The target is a band gap of 6.540 eV, within 0.100 eV. The candidates are 11 crystals of three elements. Each is calculated in turn with M06-2X in VASP 6.6.1. Before these calculations, the structures had been relaxed with r2SCAN. The table below lists the known mean atomic mass of each candidate.

| candidate | structure | mean atomic mass (u) |
|---|---|---|
| AlB2N3 | P3m1 | 15.10 |
| Al5GaSb6 | P3m1 | 77.93 |
| Al5GaP6 | P3m1 | 32.54 |
| Cd3Se2S | P3m1 | 87.87 |
| Hg3Se2S | P3m1 | 131.96 |
| Al5GaAs6 | P3m1 | 54.51 |
| WSnO5 | C2 | 54.65 |
| Zn3Se2S | P3m1 | 64.36 |
| Al5GaN6 | P3m1 | 24.06 |
| Zn2SO | Pmc2_1 | 44.70 |
| ZnGeN2 | Pna2_1 | 41.51 |

Among crystals of three elements, a higher mean atomic mass mostly goes with a smaller band gap. Earlier results show this. We use it to pick the next candidate.

The search begins with WSnO5. It gives 7.027 eV. The result lies above the target. So we move to a higher mean atomic mass. Al5GaSb6, with 77.93 u, gives 3.477 eV. This is too low. So a crystal with a lower mean atomic mass comes next. That is Zn3Se2S, with a mean atomic mass of 64.36 u. It gives 5.363 eV. Conclusion: the search finds no crystal. The target is 6.540 eV. By the results and the search rule, this requires a mean atomic mass between 54.65 u and 64.36 u. No untried candidate has a mean atomic mass in that range. WSnO5 came closest, with 7.027 eV.